# A crystal with a chosen maximum zone-centre phonon frequency without LO shift among crystals of space group P3m1

The task is to find which of 12 crystals of space group P3m1 has a maximum zone-centre phonon frequency without LO shift of 376 cm⁻¹, within 20 cm⁻¹. The maximum zone-centre phonon frequency without LO shift is calculated for one candidate at a time, with PBEsol in the unnamed code.

The mean atomic mass needs no calculation here. The known values are listed below.

```
candidate    mean atomic mass (u)
CaCdSnH2                    54.64
NbVC                        51.95
AuPd2SnSb                  130.06
CdZnS2                      60.48
Al3Ga2InAs6                 65.40
Sc2GaN3                     33.61
TaSi3C4                     39.16
Ta2V2CN                     81.63
Zn2BeSe2S                   54.96
Al2CuPt                     78.15
Hg3Se2S                    131.96
In2Cu3Ag                    88.02
```

Earlier results for crystals of space group P3m1 show a trend. Those with a higher mean atomic mass mostly have a lower maximum zone-centre phonon frequency without LO shift. This guides the choice. The rule applies only to crystals of space group P3m1.

The opening candidate is Zn2BeSe2S, with a result of 528 cm⁻¹. The result is above the target. So a crystal with a higher mean atomic mass comes next: Al3Ga2InAs6, at 65.40 u. It yields 372 cm⁻¹. The match is found. The search ends here, after two runs.